### Finding the biaxial strain in the (001) plane that sets the birefringence of BaClF (P4/nmm)

For BaClF (P4/nmm), we search for the biaxial strain in the (001) plane that gives a birefringence of -0.009 within 0.001. The runs use PBE in VASP. Calculations are available only at 0, +0.8, +1.6 and +2.4 %.

The first run, at 0 %, gives -0.012. The search began at an end of the available settings. That result falls short of the target. The next candidate is +1.6 %, on the only side left. It yields -0.005. A linear estimate from the last two runs gives about +0.69 %. We run at +0.8 %, the closest setting, and obtain -0.009. It matches the target of -0.009 within the tolerance. No further runs are needed.

Below, the runs appear in the order in which they were carried out.

```
strain (%)  birefringence, extraordinary less ordinary index
0                                                     -0.012
1.6                                                   -0.005
0.8                                                   -0.009
```